### The volume per atom of GeS2 (I-42d) as a function of strain along [110] under uniaxial stress

For GeS2 (I-42d) I wanted the strain along [110] under uniaxial stress at which the volume per atom reaches 25.384 Å³, within 0.020 Å³. I searched for it with PBE calculations in GPAW. The settings are limited to 0, +1, +2 and +3 %, so any run has to use one of them.

At +3 %, the first run gave 25.788 Å³. At this point the result was too high. It is known that stretching a crystal usually gives it more volume, and that told me which side to search on. The next setting was +1 %, with a result of 25.514 Å³. Drawing a straight line through the last two results, I expected the target near +0.1 %. The closest setting I could use was 0 %, which gave 25.374 Å³. Since this lies within the tolerance, no further runs were needed. The search took three runs in total.

For reference, here are all of these runs in the order they were carried out.

| strain (%) | volume per atom (Å³) |
|---|---|
| 3 | 25.788 |
| 1 | 25.514 |
| 0 | 25.374 |